We have 16 crystals that contain silicon. We want one whose band gap is 4.45 eV, give or take 0.30 eV. Candidates are calculated one by one with PBE0 in the unnamed plane-wave code. Structural relaxation was done first, with PBEsol, not with the method used for the values here. The mean atomic mass is already known for every candidate. It is listed below.

```
candidate         mean atomic mass (u)
W2MoSiGe5 (C2)                   94.98
Si2SnC (P31m)                    46.72
W2MoSi3Ge3 (C2)                  85.09
HfSiGe2O8 (Pm)                   39.99
TiSiO4 (C2)                      23.32
HfSiO4 (I4_1/a)                  45.10
Si2SnO6 (C222)                   30.10
HfSi2GeO8 (P2_1)                 36.27
SiGeO4 (I4_1md)                  27.45
Si6GeSn3C2 (P3)                  51.77
MgSiAs2 (I-42d)                  50.56
MgZn3Si4O12 (C2)                 26.24
Sc2GaInSiO8 (Cm)                 33.12
Ti2Pt2SiGe (R3m)                 97.77
TiSi2O6 (C222)                   22.23
TiSiC2 (P-4m2)                   24.99
```

Earlier results for crystals that contain silicon show a pattern. Those with a higher mean atomic mass mostly have a smaller band gap. This guides our choice.

First up is W2MoSiGe5, with a result of 0.00 eV. This is below the target. Next comes MgSiAs2, whose mean atomic mass is lower: 50.56 u. It gives 2.41 eV. A lower mean atomic mass should bring the value up. So we try SiGeO4, at 27.45 u. The result is 5.83 eV. The last two results, joined by a straight line, point to a mean atomic mass of roughly 36.78 u. Next: HfSi2GeO8 (36.27 u), result 7.22 eV. The result for HfSi2GeO8 moved away from the target, against the rule of thumb. So the mean atomic mass is not all that counts. We carry on. A higher mean atomic mass should bring the value down. So we try Si2SnC, at 46.72 u. The result is 1.50 eV. Drawing a straight line through the last two results suggests a mean atomic mass of about 41.33 u. Next is HfSiGe2O8, which comes nearest with 39.99 u. It returns 4.41 eV. This crystal meets the target of 4.45 eV. The search is complete.